This section asks which biaxial strain in the (001) plane gives Ga2SbAs (P-4m2) a mean nearest-neighbour distance of 2.5500 Å, within 0.0010 Å. Each run is a PBEsol calculation in GPAW. Runs can be carried out at 0, +1, +2 and +3 % but not in between or beyond these settings.

At 0 %, the starting point, the result is 2.5305 Å.

It is well established that stretching a crystal usually moves its atoms apart. With the current value too low, the sensible next choice is +2 %, and it yields 2.5497 Å.

Since this lies within the tolerance, no further runs are needed.